We want to find, among 16 crystals of four elements, one with a minimum direct gap of 2.50 eV, give or take 0.10 eV. I calculate the minimum direct gap with LDA (VWN) in FLEUR MaX-R8.1 for one candidate after the other. These values were computed on structures that had already been relaxed with PBEsol.

Below, each candidate is listed with its mean atomic mass, which was known beforehand.

\begin{tabular}{lrr}
\hline
candidate & structure & mean atomic mass (u) \\
\hline
Ba4NaBi3O & I4/mcm & 135.0 \\
LuGa2InO6 & R3 & 52.5 \\
Pb3TeSeS & I4mm & 143.4 \\
NaLaTi2O6 & I-42m & 35.4 \\
ScAl2GaN4 & P-42m & 28.1 \\
TiSnPb2O6 & Fm-3m & 67.7 \\
CdPbSeS & R3m & 107.7 \\
InGaZnO4 & R3m & 44.8 \\
MgCdSeS & Pmm2 & 61.9 \\
Mg2ZnCdO4 & P4/mmm & 36.3 \\
ZnCd3Se2S2 & Cmm2 & 78.1 \\
ZnCu2SiS4 & I-4 & 43.6 \\
Al2In2Sb3As & Pmm2 & 90.5 \\
Sr2TiSnO6 & I4/m & 43.8 \\
CaWPb2O6 & Fm-3m & 73.4 \\
BaSrTi2O6 & R3m & 41.7 \\
\hline
\end{tabular}

In earlier results for crystals of four elements, the ones with a higher mean atomic mass were mostly the ones whose minimum direct gap was smaller, and that guided the order of the search.

Starting with ScAl2GaN4, the result was 3.39 eV. The result lies above the target. The next candidate was TiSnPb2O6, with a higher mean atomic mass of 67.7 u, and it gave 2.59 eV. Since that is close enough to 2.50 eV, this crystal is the one the search was meant to find, and the search ends after two runs.